## A search among crystals that contain tellurium for a given density

The target is a density of 6.5 g/cm³, within 0.1 g/cm³, among 11 crystals that contain tellurium. We evaluate the candidates singly with PET-OMAD-S in UPET.

The table lists the mean atomic mass of each candidate, which is already known.

| candidate | structure | mean atomic mass (u) |
|---|---|---|
| Na2Mg2TeC | Pmm2 | 39 |
| WTeO6 | P4cc | 51 |
| Cu3TeS3Cl | R3m | 56 |
| Mg2Cd2TeSeS2 | Cmm2 | 68 |
| Zn6Te3Se2S | Pm | 80 |
| SrGeTeS6 | P-31c | 53 |
| CdHg2Te3 | Cm | 149 |
| ZnCd5Te6 | P31m | 116 |
| Cu3Te2 | P4mm | 89 |
| Mg8TeSe4S3 | R-3m | 46 |
| MgHg2Te3 | I-4m2 | 135 |

Among crystals that contain tellurium, a higher mean atomic mass mostly goes with a higher density, according to earlier results. The search uses this to pick the next candidate.

For Mg2Cd2TeSeS2, the first candidate, we obtain a density of 4.2 g/cm³. The result falls short of the target. We therefore pick ZnCd5Te6, whose mean atomic mass is higher at 116 u, and obtain 5.8 g/cm³. From a linear estimate, the target lies at a mean atomic mass of about 137 u. Among the candidates left, MgHg2Te3 is closest with 135 u, giving 6.5 g/cm³. The search therefore ends with this crystal after three runs.